Searching among crystals of space group P-43m for a given density

Among 12 crystals of space group P-43m, one is sought whose density equals 6.358 g/cm³ to within 0.100 g/cm³. Candidates are calculated one by one with PBEsol in the unnamed plane-wave code. The mean atomic mass of each candidate is already known and is listed below.

```
candidate    mean atomic mass (u)
Ag4SO                          80
Zn3CdS4                        55
Si3Ge5                         56
Li8Ag4BiSb3                    66
Mg3ZnSe4                       57
ZnCd3S4                        66
Al4Sb3P                        63
LuY3Ni4Sb4                     97
ZnHg3Te4                      147
GaIn3P4                        67
Si5Sn3                         62
Zn3GaN4                        40
```

The choice is guided by earlier results for crystals of space group P-43m. In these, a higher mean atomic mass mostly accompanies a higher density.

1. The first candidate is ZnHg3Te4. Its density comes out as 7.467 g/cm³.
2. To bring the value down, a candidate with a lower mean atomic mass is taken: LuY3Ni4Sb4, at 97 u. The result is 7.921 g/cm³.
3. The value for LuY3Ni4Sb4 went against the rule of thumb, away from the target. This shows that the mean atomic mass does not account for everything. The search carries on. Since the value is too high, the search moves to a lower mean atomic mass. Li8Ag4BiSb3, with 66 u, gives 6.155 g/cm³.
4. A straight line through the last two results puts the target at a mean atomic mass of about 70 u. Of the remaining candidates, GaIn3P4 is nearest, with 67 u. It gives 4.657 g/cm³.
5. GaIn3P4 does not follow the expected trend, since its result lies further from the target. The mean atomic mass is not the only influence. The search is continued. Since the value is too low, the search moves to a higher mean atomic mass. Ag4SO, with 80 u, gives 6.364 g/cm³.

The result matches the target of 6.358 g/cm³ within the tolerance. This crystal is the one looked for.